The aim is to find, among 9 crystals of space group R-3m, one with a longitudinal speed of sound of 6.93 km/s, within 0.20 km/s. Candidates are calculated one by one with MACE-MPA-0 in MACE.

Earlier calculations give the mean nearest-neighbour distance of each candidate:

```
candidate   mean nearest-neighbour distance (Å)
SnPb4Te3S2                                 3.13
Y3In2N5                                    2.41
TaNbB2                                     2.30
Ca3Li3CdPb                                 3.37
Co2RhIr                                    2.62
BaCaC2O6                                   1.57
Hf2Nb2MoC5                                 2.26
Fe3Mo3Sn2                                  2.62
CaGe2                                      2.74
```

Among crystals of space group R-3m, a larger mean nearest-neighbour distance has mostly gone with a lower longitudinal speed of sound in earlier results. The choice follows this trend.

For Co2RhIr, the first candidate, the longitudinal speed of sound comes out as 5.72 km/s. Since the value is too low, TaNbB2 is tried next for its smaller mean nearest-neighbour distance of 2.30 Å. It gives 7.36 km/s. A linear estimate from the last two results gives a mean nearest-neighbour distance of about 2.38 Å. The closest remaining candidate is Y3In2N5, with 2.41 Å. It gives 6.14 km/s. After three runs, no match has been found. The results and the guiding rule place the mean nearest-neighbour distance of the wanted crystal between 2.30 Å and 2.41 Å, but no untried candidate lies in that interval. The nearest value came from TaNbB2: 7.36 km/s.